Among 8 films that contain zinc, the search is for one with an electron affinity of 5.274 eV within 0.070 eV, using LDA calculations in VASP, one candidate at a time. Before these calculations, all structures were relaxed with PBEsol. Earlier calculations give the band gap of each candidate, as listed below.

| candidate | crystal structure | film | band gap (eV) |
|---|---|---|---|
| MgZnSe2(11-20) | P3m1 | 8.2 Å | 2.30 |
| Mg3ZnO4(110) | P4/mmm | 10.6 Å | 2.45 |
| ZnSnTeC(11-20) | R3m | 3.8 Å | 0.70 |
| Ca2ZnN2(110) | I4/mmm | 10.0 Å | 0.93 |
| ZnCd2SeS2(100) | I-4m2 | 8.1 Å | 1.43 |
| ZnSiCS(11-20) | R3m | 9.9 Å | 0.99 |
| ZnGeN2(11-20) | R3m | 4.8 Å | 0.60 |
| ZnCdSe2(11-20) | R3m | 8.3 Å | 1.49 |

In earlier results for films that contain zinc, the electron affinity is mostly smaller where the band gap is larger. This is used to choose the next candidate.

1. A first calculation, for Mg3ZnO4(110), yields an electron affinity of 2.671 eV.
2. With the result too low, ZnSnTeC(11-20) is chosen for its smaller band gap of 0.70 eV. It yields 4.606 eV.
3. Too low. Next comes ZnGeN2(11-20), whose band gap is smaller, at 0.60 eV, and its result is 5.321 eV.

With this result, the crystal sought has been found.